Setting the pressure to obtain a given lattice parameter c for Sc (hcp)

We ask at which pressure the lattice parameter c of Sc (hcp) reaches 5.195 Å within 0.010 Å, and answer this with revPBE calculations in GPAW 26.7.0. We compute this quantity only at 0, 1.5, 3 and 4.5 GPa.

The first run, at 0 GPa, gives 5.227 Å.

So far the value is too high. The known trend that pressure usually shortens the lattice parameters points toward 3 GPa, and the run there produces 5.127 Å.

From a linear estimate, the target lies at about 1.0 GPa. The nearest setting we can use is 1.5 GPa, and it yields 5.174 Å.

Between 0 GPa and 1.5 GPa, two adjacent settings, the result passes through the target of 5.195 Å without either run landing within the tolerance. The better of the two is 1.5 GPa, at 5.174 Å. A linear estimate puts the crossing at roughly 0.9 GPa.